The task is to find which of 15 crystals that contain sulfur has a mean nearest-neighbour distance of 2.59 Å, within 0.02 Å. We shall calculate the mean nearest-neighbour distance with PBEsol in GPAW, taking one candidate after another. The following table gives the mean atomic mass of each candidate. These values are already known.

```
candidate	mean atomic mass (u)
Mg2Zn4Te3S3 (P3m1)	65.76
SiSnS4 (C2)	45.84
MgCdS2 (P3m1)	50.21
BaSnTeS (Pmm2)	103.92
ZnHgSiSe2S2 (C2)	73.73
Cd4TeS3 (Pmm2)	84.18
SiSeS (I2_12_12_1)	46.37
Sb2CS (R3m)	71.90
LuScS3 (Pnma)	63.22
Cd2Hg2SeS3 (P3m1)	100.14
GeSnSeS3 (Ima2)	61.08
PbSO3 (P2_1/m)	57.45
MgCd3Se2S2 (Pm)	72.95
Ga2TeS (Pmn2_1)	74.78
Cd3TeS2 (I-4m2)	88.16
```

A helpful pattern from earlier results on crystals that contain sulfur is that a higher mean atomic mass usually comes with a larger mean nearest-neighbour distance. We follow it when choosing.

The first candidate is LuScS3. Its mean nearest-neighbour distance comes out as 2.56 Å. Too low. Following the rule of thumb, we move to a higher mean atomic mass and try Mg2Zn4Te3S3 (65.76 u), which gives 2.42 Å. With Mg2Zn4Te3S3, we have moved away from the target despite the rule of thumb. The mean atomic mass alone does not decide the result, and we carry on searching. We are below the target, so we go to Ga2TeS, whose mean atomic mass is higher at 74.78 u. This gives 2.42 Å. Since the value is too low, we look for a higher mean atomic mass. Cd3TeS2 has 88.16 u, and its result is 2.58 Å. The result is near enough to 2.59 Å, and this crystal is the one we wanted.